**Using the strain along [010] under uniaxial stress to reach a target uniaxial stress for GeSn3O8 (Immm)**

Here we want to know what strain along [010] under uniaxial stress brings the uniaxial stress of GeSn3O8 (Immm) to 2.8 GPa, within a tolerance of 0.5 GPa. Each step is a calculation with PET-MAD-S 1.6 using UPET 0.3.1. You cannot pick any value you like here. Runs are possible at -1.5, -0.75, +0.75 and +1.5 %, and at no other settings.

To begin, a run at +1.5 % yields 4.9 GPa. So far the value is too high. Since more stretching needs more tensile stress, the next setting should lie on the side this points to, so we try -0.75 %. It gives -2.6 GPa.

From the last two runs, a linear estimate puts the target at roughly +0.87 %. We take +0.75 %, the nearest available setting, and obtain 2.6 GPa. Since this lies within the tolerance, no further runs are needed.